Calculations with HSE06 in VASP are used, one candidate at a time, to find which of 12 crystals that contain aluminium has a band gap of 2.13 eV to within 0.10 eV. Prior to the calculations reported here, each structure was relaxed with PBE.

Already known for all candidates, the mean atomic mass is collected in the table below.

| candidate | mean atomic mass (u) |
|---|---|
| BaZrAl2O6 (R32) | 37.9 |
| Al4Sb3P (Amm2) | 63.0 |
| Sc3AlGa2N6 (P3m1) | 32.1 |
| Al3Ga2SbAs2P2 (Cm) | 55.4 |
| Al2BAs3 (P3m1) | 48.3 |
| ScAlO3 (Cm) | 24.0 |
| Al8As7P (Pm) | 48.2 |
| AlSbO4 (P3_121) | 35.5 |
| AlGaInN3 (Imm2) | 42.3 |
| AlInO3 (R-3c) | 38.0 |
| Al3Sb2N (I-4m2) | 56.4 |
| VAlSn2O8 (I-4) | 36.9 |

Within crystals that contain aluminium, earlier results show that the band gap is mostly smaller where the mean atomic mass is higher. This tendency guides the selection. A first calculation for Al2BAs3 yields 1.03 eV. Next comes AlInO3, chosen for its lower mean atomic mass of 38.0 u because the last result was too low, and it yields 3.59 eV. A straight line through the last two results puts the target at a mean atomic mass of about 43.9 u. Of the candidates left, AlGaInN3 comes nearest at 42.3 u, and it gives 2.35 eV. Since the value is too high, a crystal with a higher mean atomic mass is chosen next. This is Al8As7P, with 48.2 u, and it gives 2.10 eV. Here the tolerance is met, and this crystal is the one that was looked for.